Finding the biaxial strain in the (0001) plane for a set density in BN (wurtzite)

The search varies the biaxial strain in the (0001) plane until the density of BN (wurtzite) matches 3.32 g/cm³ within 0.02 g/cm³, using PBE in GPAW 26.7.0. Runs are possible at -2.4, -1.2, 0, +1.2 and +2.4 % only.

At 0 %, the first calculation gives 3.46 g/cm³.

The current value is too high. It is known that stretching a crystal usually lowers its density. This points the search to +2.4 %, and the run there gives 3.31 g/cm³. The value falls within the tolerance of the target, which ends the search.